We look among 10 crystals of space group P-6m2 for one with a Young's modulus of 72.89 GPa, within 2.00 GPa. The Young's modulus is calculated with GFN1-xTB in tblite, one candidate after another. We begin from the volume per atom of the candidates, taken from earlier calculations and given in the table that follows.

```json
[
  {"candidate": "Ti3SeS2", "volume per atom (Å³)": 16.5},
  {"candidate": "BP", "volume per atom (Å³)": 15.9},
  {"candidate": "WMoSe4", "volume per atom (Å³)": 19.3},
  {"candidate": "HfW3Se4S4", "volume per atom (Å³)": 18.9},
  {"candidate": "Ge3C", "volume per atom (Å³)": 18.9},
  {"candidate": "BN", "volume per atom (Å³)": 9.2},
  {"candidate": "ZrW3Se8", "volume per atom (Å³)": 20.1},
  {"candidate": "NbWMo2S8", "volume per atom (Å³)": 17.2},
  {"candidate": "BAs", "volume per atom (Å³)": 17.3},
  {"candidate": "TaW3S8", "volume per atom (Å³)": 17.0}
]
```

To guide the choice, we rely on earlier results for crystals of space group P-6m2: in these, a larger volume per atom is mostly found together with a lower Young's modulus.

1. For BN, the first candidate, the calculation yields 195.05 GPa.
2. This is too high, so the next candidate should have a larger volume per atom. We take HfW3Se4S4, with a volume per atom of 18.9 Å³, and obtain 73.98 GPa.

This crystal therefore meets the target of 72.89 GPa within the tolerance, and the search ends after two runs.